For Ca3In (Fm-3m), we look for the biaxial strain in the (001) plane that gives a strain normal to the plane of 2.857 % within 0.300 %. Each run is a calculation with WC in SIESTA. Each run must use one of the following settings: -2, -1, +1 and +2 %.

Starting at +1 %, the value comes out as -1.230 %. Because the current value is too low and a crystal that is stretched in a plane usually gets thinner across it, the setting is moved accordingly. The run at -2 % gives 2.974 %. With this value the target of 2.857 % is met within the tolerance, and the search is finished.